Searching crystals of two elements for a wanted c-axis product of resistivity and mean free path

Goal: a c-axis product of resistivity and mean free path of 10.651 ×10⁻¹⁶ Ω m², within 0.400 ×10⁻¹⁶ Ω m², among 9 crystals of two elements. Method: PBEsol in VASP, applied to one candidate after another.

The following table lists the volume per atom of the candidates. All values come from earlier calculations.

```
candidate,structure,volume per atom (Å³)
AuRu,WC type,15.156
Al2Co,P-3m1,13.315
AlMo3,P4/mmm,15.166
Al2Cu,P4/mmm,15.858
FeRu,WC type,11.747
YTe,WC type,28.335
HfAl2,I4/mmm,17.512
NiCu,WC type,10.799
TiCu2,P6/mmm,12.792
```

We know something from earlier results. In crystals of two elements, the c-axis product of resistivity and mean free path is mostly larger when the volume per atom is larger. The search uses this.

The first candidate is YTe. Its c-axis product of resistivity and mean free path comes out as 15.312 ×10⁻¹⁶ Ω m².

Too high. The next choice is HfAl2, whose volume per atom is smaller, at 17.512 Å³. Its result is 17.159 ×10⁻¹⁶ Ω m².

This goes against the rule of thumb: HfAl2 lies further from the target. The volume per atom alone does not decide the outcome. We go on. We are above the target. We pick a crystal with a smaller volume per atom. That is NiCu, with 10.799 Å³, and it gives 10.569 ×10⁻¹⁶ Ω m².

That crystal meets the target of 10.651 ×10⁻¹⁶ Ω m². The search ends after three runs.